The question addressed here is which shear strain between [110] and [001] yields a mean nearest-neighbour distance of 2.4758 Å for Ni7Au (Fm-3m), within 0.0020 Å. It is answered by PBEsol calculations in VASP. The set of settings for which runs are possible is limited to 0, +1.5, +3 and +4.5 %.

At 0 %, a value of 2.5170 Å is obtained. A value that was too high was obtained at the extreme setting used first, so that only one side of the range was left to be searched. The calculation with +1.5 % gave 2.5037 Å.

A straight line through the last two results reaches the target at about +4.6 %. The nearest available setting, +4.5 %, gives 2.4771 Å. This is within the tolerance of the target, 2.4758 Å, and the search was ended after three runs.